Goal: among 14 crystals of four elements, one with a minimum direct gap of 1.760 eV, within 0.070 eV. Candidates run one by one with rev-vdW-DF2 in Quantum ESPRESSO 7.5.

The mean nearest-neighbour distance of each candidate is known from earlier calculations.

| candidate | structure | mean nearest-neighbour distance (Å) |
|---|---|---|
| Ge8Te4Se3S | Pm | 2.63 |
| AlSiPS | P3m1 | 2.31 |
| GePbPBr | Pmn2_1 | 2.66 |
| ZrHfSeS3 | P3m1 | 2.58 |
| ZrHf2Se5S | Cm | 2.63 |
| Hf4TiSnS12 | P-1 | 2.51 |
| Mg2Al2Te2S3 | P-3m1 | 2.44 |
| Ge4Te2SeS | P2_1/m | 2.67 |
| AlB3AsN3 | Imm2 | 1.57 |
| AlInTeSe | P3m1 | 2.66 |
| Mg2Ga2Te2S3 | P-3m1 | 2.45 |
| Cu2WSe2S2 | P2 | 2.30 |
| Pb8Te2Se3S3 | Pm | 2.96 |
| ZnPbNCl | P3m1 | 2.13 |

The choice is guided by earlier results for crystals of four elements: where the mean nearest-neighbour distance is larger, the minimum direct gap is mostly smaller.

The first candidate, Hf4TiSnS12, gives 0.316 eV. The result is too low, so ZnPbNCl follows, its mean nearest-neighbour distance smaller at 2.13 Å. Result 1.727 eV. This crystal lies within tolerance of the target, and the search is complete.